Finding the biaxial strain in the (0001) plane that gives W2Mo (CdI2 type) its target volume per atom

We want the biaxial strain in the (0001) plane at which the volume per atom of W2Mo (CdI2 type) comes to 16.17 Å³, give or take 0.03 Å³. Calculations with EAM in LAMMPS should tell us. We can run the calculations at -1.5, -0.75, 0, +0.75 and +1.5 % and at no other settings.

At 0 %, the first result is 15.88 Å³. So far the result is too low. We know that stretching a crystal usually gives it more volume, so that points to +1.5 % as the next setting. It gives 16.18 Å³. The search ends here, since this is within the tolerance. Total: two runs. Interpolated between runs, the setting for exactly 16.17 Å³ comes to about +1.450 %.